Objective: find the pressure at which the shortest interatomic distance of MgH2 (Pbcn) reaches 1.830 Å within 0.006 Å. Each run is a PBEsol calculation in the unnamed plane-wave code. Runs are available only at the following settings: -2, -1, 0, 0.3, 0.7, 1.5, 5, 7.5 and 10 GPa.

Starting at 10 GPa, the result is 1.809 Å. The current result is too low. It is known that pressure usually brings the atoms closer together. Accordingly, 0.7 GPa is chosen next. Result: 1.896 Å. Assuming a linear dependence between the last two runs gives 7.76 GPa. The closest setting available, 7.5 GPa, yields 1.827 Å. The result agrees with the target of 1.830 Å within the tolerance. The search is complete after three runs.